### Determination of the biaxial strain in the (100) plane that sets the band gap of CuSnH12N2O6 (P-1)

Target: a band gap of 1.660 eV for CuSnH12N2O6 (P-1), within 0.005 eV. Parameter: biaxial strain in the (100) plane. Method: r2SCAN+D3(BJ) in VASP 6.6.1. Calculations are available only at the following settings: -3, -1.5, 0, +1.5 and +3 %.

The first run, at +3 %, gives 1.681 eV. Because the first run was made at an end setting and gave a value above the target, the search can continue on one side only. The next run uses +1.5 % and gives 1.659 eV. This is within the tolerance, and the search ends. An interpolation between the runs places the exact value of 1.660 eV near +1.57 %.